This section determines the pressure required for LaNbO4 (C2/c) to reach a maximum zone-centre phonon frequency without LO shift of 785 cm⁻¹ within 2 cm⁻¹. All runs were performed in UPET 0.3.1 at the PET-OMAD-S level. Calculations are available only at 0, 4, 8 and 12 GPa.

The search was started at 0 GPa, where a value of 760 cm⁻¹ was obtained.

The first run was made at the extreme end of the available settings, and its result was too low. Only settings on one side therefore remain, and 8 GPa was taken next. It gave 780 cm⁻¹.

The step was too small. A run further along, at 12 GPa, resulted in 789 cm⁻¹.

Neither 8 GPa nor 12 GPa gives a result within the tolerance of the target, although 785 cm⁻¹ lies between the two. No further settings are available between them. The best result is 789 cm⁻¹, obtained with 12 GPa, and the target corresponds to about 10.2 GPa on a straight line between the two results.